A crystal of required maximum zone-centre phonon frequency without LO shift, sought among crystals of space group P-3m1 that contain chlorine

Which of 10 crystals of space group P-3m1 that contain chlorine has a maximum zone-centre phonon frequency without LO shift of 653.1 cm⁻¹, within 5.0 cm⁻¹? The maximum zone-centre phonon frequency without LO shift is calculated for one candidate at a time with MACE-MPA-0 in MACE.

The table below lists the volume per atom for each candidate, taken from earlier calculations.

| candidate | volume per atom (Å³) |
|---|---|
| Li6NCl3 | 14.32 |
| InTl2AuCl6 | 31.96 |
| InTl2AgCl6 | 31.31 |
| K2MnAuCl6 | 27.93 |
| Cs2GaAgCl6 | 32.15 |
| LiInTl2Cl6 | 28.71 |
| K3I2Cl | 41.10 |
| Rb2MnAuCl6 | 28.73 |
| InTl2CuCl6 | 29.02 |
| CsRbCl2 | 39.95 |

Earlier results for crystals of space group P-3m1 that contain chlorine show that those with a larger volume per atom mostly have a lower maximum zone-centre phonon frequency without LO shift. This guides the choice of candidate.

1. InTl2AuCl6 is taken first. Its maximum zone-centre phonon frequency without LO shift is 247.3 cm⁻¹.
2. The result falls short of the target. The next candidate is therefore Li6NCl3, whose volume per atom is smaller at 14.32 Å³, and it yields 656.4 cm⁻¹.

The result falls within the tolerance of the target, so this is the crystal being sought.